Determination of the strain along [001] under uniaxial stress at which TiSiGe (F222) reaches a specified density

The following runs, performed with PBE in VASP, seek the strain along [001] under uniaxial stress that brings the density of TiSiGe (F222) to 5.526 g/cm³, with a tolerance of 0.010 g/cm³. Calculations are available only at the following settings: -3, -1.5, 0, +1.5 and +3 %.

Starting at +3 %, the value obtained is 5.319 g/cm³.

So far the result is too low. It is known that stretching a crystal usually lowers its density. The search therefore moves to +1.5 %, which yields 5.373 g/cm³.

From the last two runs, a linear estimate puts the target at about -2.7 %. Of the settings available, -3 % lies closest, and there the result is 5.524 g/cm³.

The deviation from the target is within the tolerance, and the search stops here.